Target: an electron affinity of 2.07 eV ± 0.02 eV for Li3Bi (P6_3/mmc). Setting varied: thickness of a film with (0001) faces. Method: PBEsol in GPAW. Runs are available only at 4.2, 8.5, 12.7 and 16.9 Å.

The search starts at 8.5 Å, where the value is 2.12 eV. Since the result lies above the target and the direction of change is not yet known, a second run follows at 4.2 Å: 2.06 eV. The result matches the target of 2.07 eV within the tolerance, so the search stops after two runs.